The aim was to find the biaxial strain in the (010) plane at which the density of Ti4Si3Ge (Pmmm) reached 4.865 g/cm³, within 0.004 g/cm³. This was determined by calculations with PET-OMat-S in UPET 0.3.1. No settings other than -2, -1, 0, +1 and +2 % could be used for the runs.

At 0 %, the initial calculation yielded 4.804 g/cm³.

The current value was too low, and because stretching a crystal usually lowers its density, the search turned to the side this implied. At −1 % the result was 4.836 g/cm³.

The last two results, joined by a straight line, pointed to roughly −1.9 %. Since −2 % was the nearest available setting, the run was made there, giving 4.867 g/cm³.

As this was within the tolerance, the search stopped at that point.